At which thickness of a film with (11-20) faces does Al2SbP (R3m) reach an ionisation energy of 5.36 eV, within 0.02 eV? We settle this with HSE06 calculations done in the unnamed plane-wave code. We did not relax the structures with the same method. They had been relaxed with PBEsol before these calculations. We can run the calculation at 6.2, 10.3, 14.4 and 18.5 Å, but not at settings between these values.

At 6.2 Å, the starting point, the result is 5.49 eV. The first run already used the setting at the end of the range, and its value came out too high. Only settings on one side remain, so the next run used 14.4 Å, which gave 5.20 eV.

Since the results at 6.2 Å and 14.4 Å bracket the target, we chose 10.3 Å, which lies between them, and obtained 5.36 eV. This result is inside the tolerance, so the search is complete.